The question is at which pressure the maximum zone-centre phonon frequency without LO shift of MgHgTe2 (I-42d) reaches 284.9 cm⁻¹, within 1.0 cm⁻¹. We answer it with r2SCAN calculations in VASP 6.6.1. Only the settings 0, 1, 2 and 3 GPa can be used here, so any value in between has to be judged from these runs.

Starting at 0 GPa, we obtain 255.9 cm⁻¹.
We began at the edge of the range of settings, and the value fell short. The search can only continue on the remaining side, and the next candidate is 1 GPa, giving 266.4 cm⁻¹.
The last two runs suggest, by a straight line, a setting of about 2.8 GPa. At 3 GPa, the closest available, the result is 285.4 cm⁻¹.
This is acceptably close to the target of 284.9 cm⁻¹, so the search is complete.